At which strain along [001] under uniaxial stress does the volume per atom of Ga4SbAs3 (Cm) come to 24.83 Å³, within 0.03 Å³? I answered this with calculations using HSE06 in the unnamed plane-wave code. Only -1.5, 0, +1.5 and +3 % can be used as settings.

At 0 %, the first calculation yields 24.39 Å³. At this point the result was too low. It is known that stretching a crystal usually gives it more volume, so the next run used +1.5 % and gave 24.61 Å³. A linear estimate from the last two points gives about +3.0 %, so I chose the nearest available setting, +3 %. This yields 24.82 Å³. The value is within the tolerance, so the search was complete after three runs.